# TaNbAl2O8 (Cm): mean nearest-neighbour distance against strain along [100] under uniaxial stress

Search over strain along [100] under uniaxial stress for TaNbAl2O8 (Cm). Goal: mean nearest-neighbour distance = 1.8456 Å within 0.0006 Å. Runs: PET-MAD-S 1.6, UPET 0.3.1. Runs are available only at 0, +1, +2 and +3 %.

At 0 %: 1.8339 Å. The result is too low, and stretching a crystal usually moves its atoms apart. That points to +2 %, which was run next and gives 1.8423 Å. Estimate by straight line: +2.8 %. Next run at +3 %: 1.8456 Å. That meets the tolerance. No further runs needed.